## Mg2Pb3SeS4 (Imm2): setting the band gap by biaxial strain in the (001) plane

We look for the biaxial strain in the (001) plane that brings the band gap of Mg2Pb3SeS4 (Imm2) to 0.94 eV (tolerance 0.02 eV), calculating with PBEsol in GPAW. Settings available for runs: 0, +1, +2 and +3 %. Intermediate values are not covered.

A first run at +1 % yields 0.76 eV. This falls short of the target. A run at +2 % is needed to see which way to go, and it yields 0.87 eV. From a linear estimate the target lies at about +2.6 %. Running at the nearest setting, +3 %, yields 0.95 eV. This meets the target of 0.94 eV within tolerance, and the search ends after three runs in total.